This section determines the strain along [100] under uniaxial stress that brings the volume per atom of BaSrZr2O6 (P4/mmm) to 14.51 Å³, to within 0.01 Å³, using PBEsol as implemented in Quantum ESPRESSO 7.5. Calculations are available only at the settings -0.8, 0, +0.8 and +1.6 %.

A first calculation at 0 % gives a value of 14.37 Å³. The value so far is too low. Since stretching a crystal usually gives it more volume, the next run used +1.6 %, which gave 14.51 Å³. That result is within the tolerance, and the search is complete after two runs.